Which of 10 crystals of four elements has a formation energy of −2.26 eV/atom, within 0.08 eV/atom? I calculate the formation energy candidate by candidate with PBEsol in VASP. Before starting, I collect the known mean nearest-neighbour distance of each candidate from earlier calculations in a table.

```
candidate,structure,mean nearest-neighbour distance (Å)
MnFe2PtB2,Cmm2,2.1687
MnCoNi2B2,Fmm2,2.1038
ZnAlGaO4,Imma,1.9375
FeGe2Te2Se,P3m1,2.7533
Ti2FeTe3Se,Cm,2.5485
NiPd2PtSi4,P4mm,2.3973
VCrWO6,P-42_1m,1.9311
ZrCoNiSi2,I-4m2,2.3649
CoIrRu2Si8,R3m,2.3741
K4TiCO6,C2,1.8911
```

For crystals of four elements, earlier results show the mean nearest-neighbour distance and the formation energy mostly rising together: a larger mean nearest-neighbour distance, a higher formation energy. I choose the candidates with this in mind.

I start with ZrCoNiSi2. Its formation energy comes out as −0.87 eV/atom. The value is above the target. I move to VCrWO6, whose mean nearest-neighbour distance is smaller (1.9311 Å), and obtain −2.22 eV/atom. This crystal is the one I was looking for, so the search ends here.